Which of 11 crystals that contain germanium has a band gap of 7.1 eV, within 0.2 eV? We calculate the band gap for one candidate at a time, with mBJ in VASP. PBEsol provides the relaxed structures. The calculations here start from them. The mean atomic mass of every candidate is already known. The table lists it.

| candidate | mean atomic mass (u) |
|---|---|
| Si3Ge3N8 (P-6) | 30 |
| ZrSiGePbO8 (P2) | 44 |
| LiGeBO4 (I-4) | 22 |
| Ti2GeSnO6 (P4/mmm) | 38 |
| GeTe (rock salt) | 100 |
| K3LiGe4 (Pnma) | 52 |
| Si2GeSnO8 (C2/m) | 31 |
| Ge6TeSe5 (Cm) | 80 |
| HfSi3Ge3C (Pmm2) | 62 |
| ZrHf2Ge2O10 (R3m) | 50 |
| Ru4Si3Ge (R3) | 70 |

Among crystals that contain germanium, a higher mean atomic mass mostly goes with a smaller band gap, as earlier results show. This guides our next pick.

1. The first candidate is Ge6TeSe5. Its band gap comes out as 0.4 eV.
2. Too low. LiGeBO4 has a lower mean atomic mass, 22 u. Its result is 7.1 eV.

This is the crystal we are looking for, so the search ends.